Finding a match in band gap among crystals of three elements

The goal is to find, among 9 crystals of three elements, a crystal whose band gap is 0.840 eV to within 0.100 eV. The band gap was computed with LDA in Quantum ESPRESSO 7.5, candidate by candidate. The crystal structures were relaxed beforehand with a different method, r2SCAN.

Here are the candidates with their known mean atomic mass:

<table>
<tr><th>candidate</th><th>structure</th><th>mean atomic mass (u)</th></tr>
<tr><td>CoAsS</td><td>Pca2_1</td><td>55.30</td></tr>
<tr><td>Nb3Ga2W3</td><td>R32</td><td>121.21</td></tr>
<tr><td>GeC3O8</td><td>C2</td><td>19.72</td></tr>
<tr><td>Cd5Se4S</td><td>R3m</td><td>91.00</td></tr>
<tr><td>TiCoGe</td><td>P-62m</td><td>59.81</td></tr>
<tr><td>PtRu2W</td><td>Amm2</td><td>145.26</td></tr>
<tr><td>Sn2TeSe</td><td>P4/mmm</td><td>111.00</td></tr>
<tr><td>NaNbO3</td><td>C2/c</td><td>32.78</td></tr>
<tr><td>Al4AsP3</td><td>Pm</td><td>34.47</td></tr>
</table>

Earlier results for crystals of three elements show that a higher mean atomic mass mostly goes with a smaller band gap, so that's a useful guide for picking the next candidate.

1. Starting with Sn2TeSe, the calculated band gap is 0.000 eV.
2. Too low means going to a lower mean atomic mass. For Cd5Se4S (mean atomic mass 91.00 u) the result is 0.272 eV.
3. Drawing a straight line through the previous two points, the target should be near a mean atomic mass of 49.24 u. The nearest remaining candidate is CoAsS, at 55.30 u, which gives 0.843 eV.

This one meets the target of 0.840 eV, so the search ends here after three runs.